A hunt through crystals that contain tin for a target band gap

Here the goal is a band gap of 4.01 eV, to within 0.20 eV, and the candidates are 15 crystals that contain tin. Using r2SCAN in the unnamed code, we calculate them one at a time.

We can start from earlier results, which give the following values of mean nearest-neighbour distance for the candidates.

| candidate | structure | mean nearest-neighbour distance (Å) |
|---|---|---|
| HfSn3O8 | P2 | 2.034 |
| Y3Mg2Sn | P-3m1 | 3.188 |
| CdSn4Te5 | I4 | 3.105 |
| ZnSi2SnO7 | C2 | 1.695 |
| Sn2Pb3Se5 | R-3m | 3.049 |
| BeCdSn2P4 | I-4 | 2.335 |
| Mg2SnO4 | Pbam | 2.029 |
| Hg4GeSnSe8 | C2 | 2.530 |
| GeSn5N8 | I-4 | 1.973 |
| AgSnBi | R-3m | 2.849 |
| SnO2 | P3_121 | 1.945 |
| Si4SnC5 | I-4m2 | 1.923 |
| Si3SnO8 | Pmmm | 1.799 |
| SiGe6Sn4C | Cm | 2.313 |
| GeSn2C | Cm | 2.348 |

Earlier results for crystals that contain tin offer a useful guide: those with a larger mean nearest-neighbour distance mostly have a smaller band gap.

1. First up is CdSn4Te5, and its band gap is 0.00 eV.
2. The result is below the target, so we turn to a crystal with a smaller mean nearest-neighbour distance, namely Si3SnO8 (1.799 Å), which gives 4.04 eV.

This is the crystal we were looking for.